### Which strain along [0001] under uniaxial stress gives SiC (P3m1) the minimum direct gap I wanted

To find the strain along [0001] under uniaxial stress that brings the minimum direct gap of SiC (P3m1) to 2.967 eV (within 0.004 eV), I ran a series of PBEsol calculations in VASP. Runs are only possible at 0, +1.5, +3 and +4.5 %, so I'll stick to those.

At +3 % the first calculation gives 2.935 eV. That is too low, and one run doesn't tell me which way to go, so I made a second run at 0 %. It gives 2.980 eV. The straight line through the last two results hits the target around +0.9 %. The closest setting is +1.5 %, and that gives 2.968 eV. That falls inside the tolerance, and the search took three runs in total.

For reference, this is the full list of runs, in the order they were done.

```
strain (%)  minimum direct gap (eV)
3                             2.935
0                             2.980
1.5                           2.968
```